The question here is at which biaxial strain in the (001) plane the volume per atom of ZrHfSi2O8 (I-4m2) reaches 10.41 Å³, within 0.03 Å³. Calculations with PBEsol in VASP answer it. Keep in mind that we can only run the calculations at -4.5, -3, -1.5 and 0 %, so the answer has to be one of those settings.

The first run, at -1.5 %, gives 10.59 Å³.

The current result is too high, and stretching a crystal usually gives it more volume. Putting those two together, the next setting to try was -4.5 %. It gave 10.21 Å³.

A straight line through the last two runs reaches the target at about -2.9 %. The nearest setting available is -3 %, which gives 10.39 Å³.

Since this is within the tolerance, the search is finished, with three runs in total.